Which biaxial strain in the (10-10) plane brings the mean nearest-neighbour distance of AlN (wurtzite) to 1.8852 Å within 0.0007 Å? CHGNet 0.3.0+D3(BJ) runs in the chgnet package decide it. Runs are possible only at -1.6, -0.8, 0, +0.8 and +1.6 %.

The first setting, 0 %, gives 1.8901 Å. The value is too high. Since stretching a crystal usually moves its atoms apart, the next setting is −1.6 %, which gives 1.8786 Å. The last two points, joined by a straight line, give about −0.68 %. Closest available is −0.8 %, giving 1.8849 Å. This lies within tolerance. No further runs are needed.